Setting the lattice parameter a of GeBr4 (P2_1/c) through the pressure

Search over pressure for GeBr4 (P2_1/c), target lattice parameter a 9.462 Å within 0.030 Å, using r2SCAN+D3(BJ) in VASP. Choice of setting is restricted to 0, 1, 2 and 3 GPa.

Beginning at 0 GPa: 10.128 Å. Value too high. Because pressure usually shortens the lattice parameters, the search moves to 2 GPa. Result: 9.592 Å. Not yet there, so further on to 3 GPa: 9.457 Å. This is within tolerance, and the search ends after three runs. An interpolation between runs puts exactly 9.462 Å at about 2.96 GPa.